For ZnSiO3 (R3m), the maximum gap near the Fermi level depends on share of O replaced by N. Which value gives 3.30 eV, within 0.20 eV? HSE06 calculations in VASP decide. Each run must use one of the listed settings. These are 0, 4.76, 8.33 and 16.67 %.

We start at 16.67 %. The result is 1.64 eV. The first run used the setting at one end of the range. Its result was too low. Only settings on one side remain, so 8.33 % comes next. It gives 2.48 eV.

Next comes a linear estimate. The last two runs point to about 0.2 %. At 0 %, the closest setting, the result is 4.04 eV. The linear estimate from the last two runs is 4.0 %. Nearest to that is 4.76 %, which gives 2.83 eV. At this point the search stops. Neither 0 % nor 4.76 % is within the tolerance, although 3.30 eV lies between their results. The two are neighbours. Closest is 4.76 %, with 2.83 eV. Interpolating linearly gives about 2.9 % for the target.